This search goes through 11 crystals of space group P-3m1 that contain oxygen to find one with an elastic constant C12 of 60.84 GPa, within 1.00 GPa. The elastic constant C12 is calculated for one candidate at a time, using MACE-MPA-0 in MACE. We start from the formation energy of the candidates, which earlier calculations have already provided.

```
candidate   formation energy (eV/atom)
AlGa3Au4O8                     −1.4551
ZnAg2SnO4                      −0.8848
CdCu2SnO4                      −0.9637
AlGa3Cu4O8                     −1.6437
Ti3SbO2                        −1.7286
ScAu2BiO4                      −1.5275
AlGa3Ag4O8                     −1.5495
Ba2SrZr3O9                     −3.3697
LuInCu2O4                      −1.9395
Ba3Ta2PbO9                     −2.8490
TiAg2HgO4                      −1.0721
```

Earlier results for crystals of space group P-3m1 that contain oxygen show that those with a higher formation energy mostly have a lower elastic constant C12. We use that to pick the next candidate. We start with AlGa3Cu4O8, which gives 75.60 GPa. The result is above the target, so we move to a higher formation energy and try TiAg2HgO4, at −1.0721 eV/atom. It gives 60.52 GPa. So this crystal matches within the tolerance, and the search stops here.